# The uniaxial stress of VAlC2 (P3m1) as a function of strain along [0001] under uniaxial stress

For VAlC2 (P3m1), we search for the strain along [0001] under uniaxial stress that gives a uniaxial stress of 4.4 GPa within 0.5 GPa. The runs use PET-OMat-S in UPET. Calculations are available only at -2, -1, +1 and +2 %.

The search begins at -1 %, with a result of -2.3 GPa. The current result is too low. It is known that more stretching needs more tensile stress. The search therefore moves to +2 %, which gives 4.2 GPa. This value is close enough to 4.4 GPa. The search is complete after two runs.